Searching crystals that contain fluorine for a given band gap

We want to find, among 10 crystals that contain fluorine, one with a band gap of 2.811 eV (within 0.200 eV). Each candidate is calculated in turn using PBEsol in Quantum ESPRESSO. For the structures themselves, a relaxation with r2SCAN was done first, and these calculations start from it.

Here is the mean atomic mass of every candidate, which is already available.

| candidate | mean atomic mass (u) |
|---|---|
| CdF2 (fluorite) | 50.14 |
| MgF2 (fluorite) | 20.77 |
| CaF2 (fluorite) | 26.02 |
| K2SiF6 (Fm-3m) | 24.47 |
| CaClF (P6_3/mmc) | 31.51 |
| MgF2 (rutile) | 20.77 |
| K2PbF6 (Fm-3m) | 44.38 |
| BaCdPF (P4/nmm) | 74.93 |
| BaSnF6 (R-3) | 46.25 |
| Li2TiF6 (P4_2/mnm) | 19.53 |

Earlier results show that, for crystals that contain fluorine, those with a higher mean atomic mass mostly have a smaller band gap. The choice of candidates follows this. I started with CaF2, whose band gap comes out as 7.175 eV. That is too high, so the next candidate should have a higher mean atomic mass: BaCdPF, with 74.93 u. It gives 1.045 eV. This is too low. Going to a lower mean atomic mass leads to CdF2, at 50.14 u, which gives 2.893 eV. That is within tolerance, so this crystal is the answer to the search.